Calculations with PET-OMat-S in UPET are used to determine the biaxial strain in the (001) plane at which DyPtBi (half-Heusler) attains a density of 12.397 g/cm³, to within 0.020 g/cm³. Runs are possible at no settings other than -2.25, -1.5, -0.75 and 0 %, so the question can be answered only to within the spacing of this set.

We begin at 0 %, where the calculation gives 12.295 g/cm³. It is known that stretching a crystal usually lowers its density. With the current value too low, this fixes the side on which the search must continue, and the run with -1.5 % returned 12.507 g/cm³. Taking the last two results as lying on a straight line gives an estimate of about -0.72 % for the target. The closest setting available is -0.75 %, where the calculation gives 12.404 g/cm³. The value is within the tolerance, so the search stops at this point.